Tuning the mean nearest-neighbour distance of BaSnO3 (cubic perovskite) through the biaxial strain in the (111) plane

Which biaxial strain in the (111) plane gives BaSnO3 (cubic perovskite) a mean nearest-neighbour distance of 2.208 Å? We accept any result within 0.002 Å. To find out, we run rigid-ion Morse calculations in LAMMPS 22 Jul 2025. Keep in mind that only a few settings are available. They are -2, -1, 0, +1 and +2 %.

At 0 %, the first calculation yields 2.234 Å. The current value is too high. Here the physics helps, since stretching a crystal usually moves its atoms apart. The next setting is therefore -2 %. It gives 2.207 Å. The result is close enough to the target of 2.208 Å. We can stop the search now.